**Which of the crystals that contain magnesium has the maximum zone-centre phonon frequency without LO shift I was after**

I searched 9 crystals that contain magnesium for a maximum zone-centre phonon frequency without LO shift of 762.84 cm⁻¹, with a tolerance of 20.00 cm⁻¹, calculating one candidate at a time with r2SCAN+rVV10 in VASP. I collected the volume per atom of the candidates from earlier calculations in this table:

```
candidate  structure  volume per atom (Å³)
MgI2       CdI2 type                 34.34
MgSc       CsCl type                 23.13
MgPd       CsCl type                 15.54
MgSe       rock salt                 20.22
MgCdHgS3        P3m1                 24.42
MgHgS2           R3m                 21.68
MgZrGe2O5       P3m1                 15.01
MgAgBO3     P6_3/mmc                 10.36
MgSn3O4         P4mm                 17.22
```

Earlier results for crystals that contain magnesium suggest that the maximum zone-centre phonon frequency without LO shift is mostly lower when the volume per atom is larger. That guided my choice.

The first candidate is MgAgBO3, and its maximum zone-centre phonon frequency without LO shift comes out as 1226.64 cm⁻¹. This is too high, so a crystal with a larger volume per atom is next: MgSe, with 20.22 Å³. It gives 190.05 cm⁻¹. A straight line through the last two results puts the target at a volume per atom of about 14.77 Å³. Of the candidates left, MgZrGe2O5 comes nearest with 15.01 Å³, and it gives 750.56 cm⁻¹. This crystal is the one I was searching for.